**Screening crystals that contain rhenium for a required formation energy**

The task is to find which of 11 crystals that contain rhenium has a formation energy of -0.45 eV/atom, within 0.06 eV/atom. The formation energy is computed with PBE in GPAW 26.7.0, one candidate at a time.

Each candidate's mean atomic mass is known beforehand and appears in the table below.

<table>
<tr><th>candidate</th><th>structure</th><th>mean atomic mass (u)</th></tr>
<tr><td>Re5As4</td><td>I4/m</td><td>136.7</td></tr>
<tr><td>ZrHfRe2Si2</td><td>Amm2</td><td>116.4</td></tr>
<tr><td>Zr4V4ReW3</td><td>C2/m</td><td>108.9</td></tr>
<tr><td>Co2ReWO8</td><td>P2</td><td>51.3</td></tr>
<tr><td>ReMoTeO9</td><td>Amm2</td><td>46.1</td></tr>
<tr><td>ReMoTe2S2</td><td>Imm2</td><td>100.2</td></tr>
<tr><td>Re3B</td><td>Cmcm</td><td>142.4</td></tr>
<tr><td>K2ReCl2F4</td><td>P4/mmm</td><td>45.7</td></tr>
<tr><td>RuRe5</td><td>P-62m</td><td>172.0</td></tr>
<tr><td>TaRe</td><td>P4/nmm</td><td>183.6</td></tr>
<tr><td>Co2ReMoP2</td><td>Pmn2_1</td><td>77.0</td></tr>
</table>

Among crystals that contain rhenium, a higher mean atomic mass has mostly gone with a higher formation energy in earlier results, and this guides which candidate to try next. The first candidate is RuRe5, and its formation energy comes out at -0.03 eV/atom. That is above the target, so the next candidate should have a lower mean atomic mass: Re5As4, whose mean atomic mass is 136.7 u. It gives 0.12 eV/atom. With Re5As4, the value moved further from the target, which the rule of thumb did not predict. Mean atomic mass alone is not enough, so we keep searching. Since the value is too high, the next choice is ReMoTe2S2, whose mean atomic mass of 100.2 u is lower. It yields -0.49 eV/atom. This is close enough to the target, and the search among the candidates ends here after three runs.